**Which of the crystals of three elements has the wanted density**

Our goal is a crystal with a density of 4.653 g/cm³, allowing 0.300 g/cm³ either way. There are 12 crystals of three elements to choose from, and each calculation, done with PBE in VASP 6.6.1, covers one of them. To guide the choice, we use the mean atomic mass, which is known for all candidates:

| candidate | structure | mean atomic mass (u) |
|---|---|---|
| Hf2Nb2C3 | I4/mmm | 82.7 |
| Rb4P3Br3 | Cm | 67.5 |
| Al6As2C3 | R-3m | 31.6 |
| In3BiO6 | R3 | 64.9 |
| ScGaN2 | Pmc2_1 | 35.7 |
| Al3BiAs2 | P3m1 | 73.3 |
| InAg2Au | P3m1 | 131.9 |
| AlB2P3 | P3m1 | 23.6 |
| Li2CoCl4 | Cmmm | 30.7 |
| TlH2F | P4/mmm | 56.3 |
| AgAuPb6 | R-3m | 193.5 |
| NaSe2N | Imm2 | 48.7 |

Among crystals of three elements, a higher mean atomic mass has mostly gone with a higher density in earlier results, which tells us where to look. Starting with InAg2Au, we get 11.263 g/cm³. Since the result exceeds the target, the next candidate has a lower mean atomic mass. This is ScGaN2 (35.7 u), which gives 4.513 g/cm³. This crystal fits the target, and the search is done.